The density of ScBN2 (C2/m) is to reach 3.77 g/cm³, within 0.01 g/cm³, by choice of the biaxial strain in the (001) plane. Runs use PBE in VASP. Calculations can be run at -2.4, -1.2, 0, +1.2 and +2.4 % only.

The search starts at +2.4 %, with a result of 3.62 g/cm³.
The current value is too low. It is known that stretching a crystal usually lowers its density. The next setting is therefore 0 %, giving 3.70 g/cm³.
Taking the last two runs as a straight line, the target falls at about −2.1 %. The closest setting available, −2.4 %, yields 3.77 g/cm³.
The result is within the tolerance, and the search stops.